# Mean nearest-neighbour distance of ZrHfO4 (P-4m2) as a function of strain along [001] under uniaxial stress

ZrHfO4 (P-4m2): the strain along [001] under uniaxial stress that gives a mean nearest-neighbour distance of 2.078 Å within 0.001 Å is sought. Each run uses PBE in VASP 6.6.1. The available settings are -1.6, -0.8, 0, +0.8 and +1.6 %, and no others can be run.

The first calculation, at 0 %, returns 2.072 Å.

Below target. One run does not show which way to go, so −1.6 % is tried next: 2.078 Å.

This result is close enough to 2.078 Å, and the search ends.